### Finding the biaxial strain in the (001) plane that gives WMo (Cmmm) a chosen minimum optical phonon frequency

Our task is to find the biaxial strain in the (001) plane for which the minimum optical phonon frequency of WMo (Cmmm) comes to 137.1 cm⁻¹, allowing a deviation of 0.6 cm⁻¹. The calculations are done with EAM in LAMMPS. Runs were not possible at arbitrary settings. We could use -3.6, -2.4, -1.2 and 0 % and no others.

To start, we try 0 %, which gives 150.4 cm⁻¹.

We started at the edge of the range of settings. That result was too high, which left only the settings on one side as candidates. Of these, -1.2 % came next, with a result of 146.0 cm⁻¹.

A linear estimate from the last two runs puts the target at roughly -3.6 %. The nearest setting available is -3.6 %, and the run there yields 137.5 cm⁻¹.

This meets the target within the tolerance, and the search stops here. All together, three runs were made.